The question addressed is which of 15 crystals of space group P4/mmm has a Grüneisen parameter of 3.062, within 0.060. The Grüneisen parameter is calculated one candidate at a time with PET-OMAD-S in UPET 0.3.1.

Values of formation energy from earlier calculations are given below for each candidate.

| candidate | formation energy (eV/atom) |
|---|---|
| ZnPt | -0.57 |
| HfTiN2 | -1.92 |
| HfTaCN | -1.28 |
| LaSnPb2 | -0.44 |
| K2PdBr4 | -1.27 |
| WMoSi4 | -0.52 |
| NbMo3 | -0.07 |
| AuPt | 0.07 |
| Ti2CuRu | -0.37 |
| TiGa | -0.53 |
| AlAg | -0.03 |
| CuAu | -0.06 |
| NbAlIr2 | -0.76 |
| PdIr | 0.17 |
| NaAgCl2 | -1.13 |

Among crystals of space group P4/mmm, a higher formation energy has mostly been found together with a larger Grüneisen parameter in earlier results. The choice of the next candidate is guided by this. A first calculation was made for LaSnPb2, giving 2.296. To bring the result up, a candidate with a higher formation energy is needed. The next calculation is for PdIr, with a formation energy of 0.17 eV/atom, and gives 3.070. Since this crystal meets the target, it is taken as the result of the search, which required two runs.